## Tuning the density of Ge2SiN4 (P2_1/m) through the biaxial strain in the (001) plane

The density of Ge2SiN4 (P2_1/m) should come to 4.719 g/cm³, within 0.020 g/cm³. Runs with SevenNet-0 in SevenNet 0.13.0 search for the biaxial strain in the (001) plane that gives it. The only available settings are -3, -1.5, 0, +1.5 and +3 %.

First run at +3 %: 4.399 g/cm³. Because stretching a crystal usually lowers its density, a value that is too low points to +1.5 % as the next setting. It gives 4.475 g/cm³. A straight line through the two latest runs hits the target at about -3.3 %. At -3 %, the nearest available setting, the result is 4.731 g/cm³. The result is within tolerance, which ends the search after three runs.